**On the pressure at which ErSc (WC type) attains a set lattice parameter a**

Sought: the pressure at which the lattice parameter a of ErSc (WC type) reaches 3.3359 Å, within 0.0100 Å. This is answered by calculations with PBEsol in the unnamed code. Runs can be performed at the following settings only: 0, 2, 4 and 6 GPa.

First, 0 GPa is tried, giving 3.3623 Å. The value so far is too high. Since pressure usually shortens the lattice parameters, 4 GPa was run next. It gave 3.2559 Å. The target is enclosed by the runs at 0 GPa and 4 GPa, so 2 GPa is run next and gives 3.3063 Å. The search ends without a match. Between 0 GPa and 2 GPa, which are adjacent settings, the target of 3.3359 Å is crossed, but neither result is within the tolerance. Closest: 0 GPa, giving 3.3623 Å. By linear interpolation, the target would be reached at about 0.9 GPa.

All runs described above are listed below in the order in which they were made.

```
pressure (GPa),a (Å)
0,3.3623
4,3.2559
2,3.3063
```